Using PBEsol in ABINIT, runs at several settings of the strain along [0001] under uniaxial stress are made until the minimum direct gap of Al2In3BN6 (P31m) lies within 0.007 eV of 0.731 eV. Structural relaxation was done separately, with PBE, before these calculations. The available settings are limited to -0.5, 0, +0.5 and +1 %.

The search begins at -0.5 %, with a result of 0.827 eV.

With the extreme setting already giving too high a value, only settings in one direction are left to test. Next is +0.5 %, with a result of 0.735 eV. This run is within the tolerance, and the search concludes after two runs.